### Computational screening of films that contain antimony by electron affinity

Among 10 films that contain antimony, we search for one with an electron affinity of 3.940 eV within 0.030 eV. Candidates are computed one by one using LDA in SIESTA 5.4.2. Before the present calculations, each structure was relaxed with PBE. For each candidate, the band gap from earlier calculations is shown below.

```
candidate          crystal structure   film  band gap (eV)
Ga3SbAsP(11-20)                 P3m1  8.2 Å            0.9
Ga3InSb4(11-20)                  R3m  8.9 Å            0.6
AlGaSbP(11-20)                   R3m  6.2 Å            0.2
GaInSbAs(11-20)                  R3m  8.8 Å            0.7
Ga2SbAs(11-20)                   R3m  4.2 Å            1.2
ZnCdSb4(110)                    F222  4.6 Å            0.2
Bi2Sb2Te5Se(010)                  Cm  6.4 Å            0.4
AlIn2SbAs2(100)                 Imm2  6.5 Å            0.3
Al2InSb2As(11-20)               P3m1  4.4 Å            1.5
In5Sb2As3(100)                  Imm2  6.8 Å            0.5
```

Among films that contain antimony, a larger band gap has mostly gone with a smaller electron affinity in earlier results. The choice of candidates follows this trend.

For AlIn2SbAs2(100), the first candidate, the calculated electron affinity is 4.680 eV.

Since the value is too high, Ga2SbAs(11-20) is tried next, having a larger band gap of 1.2 eV. It yields 3.932 eV.

With this, the crystal sought is found after two runs.